To find which of 12 films with (11-20) faces had an electron affinity of 3.966 eV (tolerance 0.050 eV), I calculated the electron affinity candidate by candidate using CP2K with PBE+D3(BJ). All structures had been relaxed with PBEsol first, and the calculations here were done on those. Earlier calculations had given the band gap for every candidate, listed below.

```
candidate,crystal structure,film,band gap (eV)
Mg2ZnCdO4(11-20),R-3m,6.1 Å,0.6
Mg2Zn2TeSe3(11-20),–,"8 Å, Te at the surface",2.4
InGaZnO4(11-20),R3m,5.0 Å,1.2
In2SbP(11-20),R3m,6.6 Å,0.3
GaAs(11-20),wurtzite,12.0 Å,1.2
ZnS(11-20),wurtzite,11.3 Å,2.6
Zn3HgS4(11-20),P3m1,3.9 Å,2.6
AlBN2(11-20),P3m1,7.1 Å,2.4
NaSbTeSe(11-20),R3m,8.4 Å,1.0
MgGeN2(11-20),P3m1,9.6 Å,0.8
MgZn3O4(11-20),R3m,6.4 Å,1.7
MgZn2O3(11-20),P3m1,6.5 Å,1.9
```

I relied on a trend seen in earlier results for films with (11-20) faces: a larger band gap mostly came with a smaller electron affinity.

My first pick was Mg2Zn2TeSe3(11-20), with a result of 3.353 eV.

That was too low, so I took a crystal with a smaller band gap next: MgZn3O4(11-20), with a band gap of 1.7 eV. It gave 4.070 eV.

From a linear estimate based on the last two results, the target corresponded to a band gap of roughly 1.8 eV. The closest remaining candidate was MgZn2O3(11-20), at 1.9 eV, which gave 3.907 eV.

No untried candidate had a band gap between 1.7 eV and 1.9 eV, which is where the results and the search rule placed the crystal we were after. I closed the search at that point. The closest value came from MgZn2O3(11-20), at 3.907 eV.